Which of the crystals that contain germanium has the wanted band gap

Which of these 11 crystals that contain germanium reaches a band gap of 0.478 eV within 0.080 eV? Running them in turn with HSE03 in VASP 6.6.1. Structures were relaxed beforehand with a different method, rev-vdW-DF2.

Mean atomic mass for all candidates, known beforehand:

```
candidate    structure  mean atomic mass (u)
Ge3SnO4             Pm                 50.07
GeBi2Te2Se2        R3m                129.10
GeBi2Te4          R-3m                143.00
Al2Ge2Te5        P-3m1                 93.02
GePbO2          P4/nmm                 77.96
GeSn3O4             Cm                 61.59
GeSe              Pnma                 75.80
Ga2Ge2Te5        P-3m1                102.52
GeS               Pnma                 52.34
Ge2SeS              Cc                 64.07
ScGe2SbTe5        P3m1                105.55
```

We pick using a trend seen before in crystals that contain germanium. Those with a higher mean atomic mass mostly have a smaller band gap. The trend is not assumed beyond crystals that contain germanium.

Run 1 is ScGe2SbTe5. Its band gap comes out at 0.568 eV.

Over target, so higher mean atomic mass next. Candidate GeBi2Te2Se2, mean atomic mass 129.10 u. Result: 0.461 eV.

This is the one. We stop here.